Using r2SCAN in the unnamed code, we look for the share of Si replaced by Ge at which Si (diamond) has a Debye temperature of 659.7 K, give or take 10.0 K. The settings we can compute are limited to 0, 25, 50, 75 and 100 %.

At 100 %, the first run gives 375.3 K. A first run at the outermost setting gave a value that was too low. The only way to go from there is toward the other end, so we tried 50 % next and got 478.6 K. We are getting closer but have not reached the target yet, so we continue to 0 %, which gives 658.7 K. That is inside the tolerance for a target of 659.7 K, so we stop after three runs.